## The volume per atom of CuBC4N4 (P-43m) as a function of the biaxial strain in the (111) plane

Using GPAW with LDA, we search for the biaxial strain in the (111) plane at which the volume per atom of CuBC4N4 (P-43m) comes to 15.012 Å³ within 0.010 Å³. Runs can be carried out at -2.4, -1.2, 0, +1.2 and +2.4 % but not in between or beyond these settings.

The first run, at 0 %, gives 14.960 Å³. So far the value is too low. Since stretching a crystal usually gives it more volume, the next run moves to the side that this points to, with +1.2 %, and gives 15.005 Å³. That is within the tolerance, so the search stops here.